**Selecting the share of W replaced by Mo for a given effective hole mass in W2Se3S (single layer)**

At which share of W replaced by Mo does the effective hole mass of W2Se3S (single layer) come to 0.48 mₑ, within a tolerance of 0.01 mₑ? Calculations with LDA, carried out in PySCF, are used to answer this. Prior to these calculations, the crystal structures were relaxed with r2SCAN. Runs were possible at 0, 25, 50, 75 and 100 % only, and the discussion below is confined to these settings.

As a starting point, the calculation at 100 % gives 0.60 mₑ.

With the initial run placed at the end of the range and its result lying above the target, every remaining candidate setting lies on a single side. Of these, 50 % is taken next, and it gives 0.49 mₑ. The result agrees with the target of 0.48 mₑ to within the tolerance, so no further runs are required.